# Pressure and the lattice parameter a of MnHO2 (P2_1/c): locating a target value

The task is to find the pressure at which MnHO2 (P2_1/c) has a lattice parameter a of 5.10 Å. A deviation of 0.01 Å is allowed. Each run is a calculation with r2SCAN, done in VASP 6.6.1. Calculations are available only at 0, 4, 8 and 16 GPa.

At 0 GPa, the first calculation gives 5.28 Å. The value so far is too high. We know that pressure usually shortens the lattice parameters. So the next setting is 4 GPa, on the side this points to. It gives 5.22 Å. The last step went the right way, but not far enough. So the next run is at 16 GPa, further on. It gives 5.10 Å. The result lies within the tolerance. We are done after three runs.

The next table sums up every run described above. The order is the order of the runs.

```
pressure (GPa)	a (Å)
0	5.28
4	5.22
16	5.10
```